### Identification of a crystal with a prescribed lattice parameter a among crystals with the Heusler structure

Among 14 crystals with the Heusler structure, a crystal with a lattice parameter a of 5.930 Å within 0.050 Å is sought. The candidates are calculated one after another with r2SCAN in VASP 6.6.1. For all candidates the mean atomic mass is available beforehand, as given below.

<table>
<tr><th>candidate</th><th>mean atomic mass (u)</th></tr>
<tr><td>SrCdHg2</td><td>150.3</td></tr>
<tr><td>LiGa2Pt</td><td>85.4</td></tr>
<tr><td>Ni2AgSn</td><td>86.0</td></tr>
<tr><td>TiZnNi2</td><td>57.7</td></tr>
<tr><td>LiErHg2</td><td>143.8</td></tr>
<tr><td>TiGaNi2</td><td>58.7</td></tr>
<tr><td>RuWMo2</td><td>119.2</td></tr>
<tr><td>ZrGaNi2</td><td>69.6</td></tr>
<tr><td>TiZn2Co</td><td>59.4</td></tr>
<tr><td>HfNi2Sn</td><td>103.6</td></tr>
<tr><td>Ta2NbIr</td><td>161.8</td></tr>
<tr><td>LuPd2Sn</td><td>126.6</td></tr>
<tr><td>HfGaNi2</td><td>91.4</td></tr>
<tr><td>FeCo2Si</td><td>50.4</td></tr>
</table>

In earlier results for crystals with the Heusler structure, crystals with a higher mean atomic mass were mostly found to have a larger lattice parameter a, and this was taken into account in choosing the next candidate.

1. The first crystal examined is Ta2NbIr, and its lattice parameter a is 6.442 Å.
2. This result is too high, so a crystal with a lower mean atomic mass is taken next: RuWMo2, with a mean atomic mass of 119.2 u. It gives 6.261 Å.
3. To lower the result, a crystal with a lower mean atomic mass is selected: HfGaNi2 (91.4 u). Its calculation yields 6.014 Å.
4. Linear estimation based on the previous two results points to a mean atomic mass of about 81.9 u. Accordingly, LiGa2Pt, with 85.4 u, is calculated next, giving 6.104 Å.
5. The result for LiGa2Pt moved away from the target, contrary to the rule of thumb, so the mean atomic mass alone does not decide the outcome. The search is nevertheless continued. To lower the result, a crystal with a lower mean atomic mass is selected: ZrGaNi2 (69.6 u). Its calculation yields 6.062 Å.
6. The value is too high, and TiZn2Co, having a lower mean atomic mass of 59.4 u, is therefore examined. It gives 5.926 Å.

The target of 5.930 Å is reached within the tolerance, and the search was completed after six runs with this crystal.